## Finding the biaxial strain in the (0001) plane that gives WMoN2 (P-3m1) a target in-plane stress

For WMoN2 (P-3m1), the biaxial strain in the (0001) plane is varied until the in-plane stress reaches -7.72 GPa within 1.00 GPa. Each run is a PET-OMat-S calculation in UPET. At present, the runs are limited to -2, -1, +1 and +2 %.

At +2 %, the starting run gives 12.01 GPa.

The value so far is too high. Since more stretching needs more tensile stress, the next run uses -1 %, which gives -7.11 GPa. This meets the target: at -1 % the value is -7.11 GPa, close enough to -7.72 GPa, after two runs in all.